I searched 8 crystals of space group R3m for a band gap of 0.68 eV, with a tolerance of 0.06 eV, calculating one candidate at a time with HSE06 in VASP. Before these calculations, the geometries had already been relaxed with PBE+D3(BJ).

The mean atomic mass is already known for every candidate, as listed below.

| candidate | mean atomic mass (u) |
|---|---|
| Sc2TeSe2 | 75.1 |
| ZnSiN2 | 30.4 |
| TaMo2SbO11 | 44.7 |
| Bi7SbTe12 | 155.8 |
| InSbTeSe2 | 104.4 |
| BiSb3Te4Se2 | 124.3 |
| Be2PI | 44.0 |
| MoTeSe | 100.8 |

Among crystals of space group R3m, a higher mean atomic mass has mostly gone with a smaller band gap in earlier results. I relied on that when picking candidates.

First I calculated ZnSiN2 and got 1.97 eV. With the value too high, the next candidate is MoTeSe, with a higher mean atomic mass (100.8 u). It yields 0.98 eV. A straight line through the last two results puts the target at a mean atomic mass of about 122.1 u. Of the candidates left, BiSb3Te4Se2 comes nearest with 124.3 u, and it gives 0.31 eV. The straight line through the last two points hits the target around a mean atomic mass of 111.3 u. InSbTeSe2 is closest among the rest, with 104.4 u, and gives 0.57 eV. I'm wrapping this up after four runs without finding a suitable crystal. The results and the search rule both put the mean atomic mass I need between 100.8 u and 104.4 u, with 0.68 eV as the goal. Of the remaining candidates, none lies in that interval. The best I have is InSbTeSe2, which came out at 0.57 eV.